Biaxial strain in the (001) plane as a means of setting the in-plane stress of Fe5Co3NiPt (Amm2)

At which biaxial strain in the (001) plane does the in-plane stress of Fe5Co3NiPt (Amm2) reach -1.745 GPa, within 0.300 GPa? Calculations with PBEsol in VASP are used to answer this. Calculations are available at -2, -1, +1 and +2 % and at no other settings.

The search opens with a run at -2 %, which gives -4.087 GPa. The value so far is too low. Since more stretching needs more tensile stress, the next setting is -1 %, which gives -1.759 GPa. Here the result agrees with the target of -1.745 GPa to within the tolerance, and the search closes after two runs.